### Searching crystals that contain hydrogen for a crystal with the formation energy I need

Out of 14 crystals that contain hydrogen, which one has a formation energy of -0.4516 eV/atom within 0.0300 eV/atom? Candidates are calculated one at a time with PET-OMat-S in UPET to answer this.

Here are the values of mean nearest-neighbour distance for the candidates, all from earlier calculations:

```
candidate                  mean nearest-neighbour distance (Å)
CrH2 (fluorite)                                          1.790
SrCuH3 (cubic perovskite)                                2.037
LaCeH6 (R-3m)                                            2.359
NiHS2 (Cmcm)                                             1.942
CaH2 (rutile)                                            2.249
CsKNaAlH6 (F-43m)                                        2.097
VH (rock salt)                                           1.975
TlH3 (ReO3 type)                                         1.965
ZrHfV2H8 (R-3m)                                          1.883
Na2PdH4 (I4/mmm)                                         1.894
TiCuPbH6 (F-43m)                                         1.882
ZrSiH3 (Cmcm)                                            1.873
LaScH6 (R-3m)                                            2.135
BaGaCuH6 (F-43m)                                         1.969
```

Among crystals that contain hydrogen, earlier results indicate that a larger mean nearest-neighbour distance usually goes with a lower formation energy. That trend is used to guide the search.

1. BaGaCuH6 was calculated first and gives a formation energy of -0.0752 eV/atom.
2. The result is too high, so a crystal whose mean nearest-neighbour distance is larger comes next. That is CaH2 (2.249 Å), which gives -0.4677 eV/atom.

That matches the target of -0.4516 eV/atom, and the search ends after two runs.